### Finding the share of Mg replaced by Cd at which MgO (rock salt) reaches a wanted volume per atom

I want the share of Mg replaced by Cd at which MgO (rock salt) has a volume per atom of 9.78 Å³, to within 0.30 Å³. To find it, I run r2SCAN calculations in VASP. The settings available to me are 0, 25, 50, 75 and 100 %, and nothing in between.

A first run at 100 % yields 13.18 Å³.
Starting from the extreme setting gave a value that is too high, so I move inward to 50 %. The result is 11.63 Å³.
Still not far enough. I move on to 25 % and obtain 10.59 Å³.
From the last two points, a straight line gives roughly 6 %. The closest setting I can use is 0 %, and it gives 9.23 Å³.
Between the neighbouring settings 0 % and 25 % the result passes the target of 9.78 Å³, but neither comes close enough. The nearest is 0 % at 9.23 Å³. Interpolating linearly, I estimate the target would be reached at about 10 %.

All runs from the steps above are listed below in the order I made them.

```
share replaced (%)  volume per atom (Å³)
100                                13.18
50                                 11.63
25                                 10.59
0                                   9.23
```